## Adjusting the biaxial strain in the (0001) plane to reach a required in-plane stress of In2AsN (P3m1)

At which biaxial strain in the (0001) plane does the in-plane stress of In2AsN (P3m1) come to -1.217 GPa, within 0.100 GPa? This was determined from MACE-MPA-0 calculations in MACE 0.3.16. Calculations can be carried out at -1, -0.5, +0.5 and +1 % only.

The initial run was done at +0.5 % and yields 0.599 GPa. The value so far is too high. Since more stretching needs more tensile stress, the next run uses -1 %, which gives -1.231 GPa. With this, the tolerance is satisfied and the search was stopped.